I wanted to find the biaxial strain in the (0001) plane at which Ta3Nb2C5 (R-3m) has an in-plane stress of -3.360 GPa (tolerance 0.600 GPa), so I ran VASP with r2SCAN at several settings. The settings available to me are -1, -0.5, +0.5 and +1 %, and nothing in between.

I started at +0.5 % and got 3.135 GPa.

The last result was too high, and since more stretching needs more tensile stress, -1 % was the sensible next setting. That run gave -6.684 GPa.

Following a straight line through the last two results, I expected the target near -0.49 %. So I tried -0.5 %, the nearest setting, and got -3.276 GPa.

That falls within the tolerance, so I did not need further runs. It took three runs in all.